Finding a crystal with a wanted longitudinal speed of sound among crystals of space group Pmm2

Which of the 11 crystals of space group Pmm2 reaches a longitudinal speed of sound of 4.98 km/s, within 0.09 km/s? We answer this by calculating candidates one at a time with PET-OMat-S in UPET. The following table lists the mean atomic mass of each candidate, known before the search.

| candidate | mean atomic mass (u) |
|---|---|
| MnCo2Ni4Pt | 75 |
| Ga4SbAs2N | 71 |
| TaAgIrMo | 144 |
| Co3Ni2Ru3 | 75 |
| CuIrWMo | 134 |
| Ag5PdSn2 | 110 |
| Co2Ni3Pd2Pt | 88 |
| CoRhRu2 | 91 |
| Ti2TaNbSi8 | 50 |
| FeCoNiPt | 92 |
| NbW3C2N2 | 87 |

For crystals of space group Pmm2, previous results suggest that the mean atomic mass and the longitudinal speed of sound tend to move in opposite directions: a higher mean atomic mass mostly means a lower longitudinal speed of sound. The search makes use of this.

The first candidate is MnCo2Ni4Pt, and its longitudinal speed of sound comes out as 5.15 km/s. That is too high, so the next candidate should have a higher mean atomic mass. We chose NbW3C2N2, whose mean atomic mass is 87 u, and it gives 7.00 km/s. Here the rule of thumb fails. NbW3C2N2 moves away from the target, so more than the mean atomic mass matters. Since the value is too high, we picked TaAgIrMo, which has a higher mean atomic mass of 144 u. The result is 4.43 km/s. A straight line through the last two results puts the target at a mean atomic mass of about 132 u. Of the remaining candidates, CuIrWMo (134 u) comes nearest, and it gives 5.03 km/s. That matches the target of 4.98 km/s within the tolerance, and the search ends after four runs.